## Locating a crystal of specified formation energy among crystals of space group Pm that contain sulfur

The 9 crystals of space group Pm that contain sulfur considered here are calculated one at a time with PBE in GPAW 26.7.0, until one gives a formation energy of -0.590 eV/atom within 0.020 eV/atom. The mean atomic mass of each candidate is already known and is listed below.

| candidate | mean atomic mass (u) |
|---|---|
| Mg6Al3BS12 | 28.29 |
| KNaH2S2 | 21.37 |
| Al4Te2SeS | 59.27 |
| Ga4Te2SeS | 80.64 |
| In4Te2SeS | 103.19 |
| TaBiS5 | 78.60 |
| Ge3PbTe2SeS | 98.92 |
| Cd2Pb2Se3S | 113.52 |
| MgZn3TeSe2S | 67.26 |

Among crystals of space group Pm that contain sulfur, a higher mean atomic mass has mostly gone with a higher formation energy in earlier results, and the choice is guided by this.

For Ga4Te2SeS, the first candidate, the formation energy comes out at -0.396 eV/atom. The result exceeds the target. The next candidate is therefore Al4Te2SeS, whose mean atomic mass is lower at 59.27 u, and it yields -0.495 eV/atom. The straight line through the two most recent results meets the target at a mean atomic mass of about 38.76 u. Nearest of the rest is Mg6Al3BS12, at 28.29 u, with a result of -1.185 eV/atom. Outcome: no match found. The results gathered, taken together with the rule that steered the search, place the mean atomic mass of the wanted crystal between 28.29 u and 59.27 u. No remaining candidate has a mean atomic mass in that interval. Closest result: Al4Te2SeS, with -0.495 eV/atom.